Problem: at which strain along [010] under uniaxial stress does the volume per atom of GaCuBr4 (C2/m) reach 24.727 Å³, within 0.030 Å³? We answer this with PBE+D3(BJ) calculations in Quantum ESPRESSO. Calculations are available only at the following settings: -1, -0.5, 0 and +1 %.

We begin at 0 % and obtain 24.803 Å³.

Recall that stretching a crystal usually gives it more volume. The value so far being too high, the next run takes −0.5 %, and the result is 24.643 Å³.

No setting meets the target of 24.727 Å³. Its value falls between the results for −0.5 % and 0 %, which are neighbours, but both miss it. Of the two, 0 % comes closest at 24.803 Å³, and linear interpolation places the target at about −0.24 %.